Which of 8 films with (010) faces has a maximum atomic spin moment of 1.3 μB, within 0.1 μB? We calculate the maximum atomic spin moment one candidate at a time with PBEsol in the unnamed plane-wave code. For each candidate, the mean nearest-neighbour distance has already been calculated, and these values are collected in the following table.

| candidate | crystal structure | film | mean nearest-neighbour distance (Å) |
|---|---|---|---|
| Na2MnCl4(010) | Pbam | 11.8 Å | 2.542 |
| NiWO4(010) | P2/c | 16.9 Å | 1.854 |
| FeCoNi(010) | Imm2 | 8.8 Å | 2.431 |
| CuWO4(010) | P2/c | 5.5 Å | 1.858 |
| NbVO4(010) | P2_1/c | 4.7 Å | 1.851 |
| Ba3IrO6(010) | C2/m | 12.0 Å | 2.128 |
| Fe2Ni(010) | Immm | 8.4 Å | 2.440 |
| Ti2CrN3(010) | Immm | 8.3 Å | 2.022 |

Among films with (010) faces, a larger mean nearest-neighbour distance has mostly gone with a larger maximum atomic spin moment in earlier results, which helped direct the search. The first calculation, for FeCoNi(010), yields 2.8 μB. With the result too high, the search moves to Ti2CrN3(010), whose mean nearest-neighbour distance of 2.022 Å is smaller, and obtains 2.2 μB. Since the result lies above the target, we turn to a crystal with a smaller mean nearest-neighbour distance, namely NbVO4(010) (1.851 Å), which yields 1.3 μB. That places it within the tolerance, and the search concludes after three runs.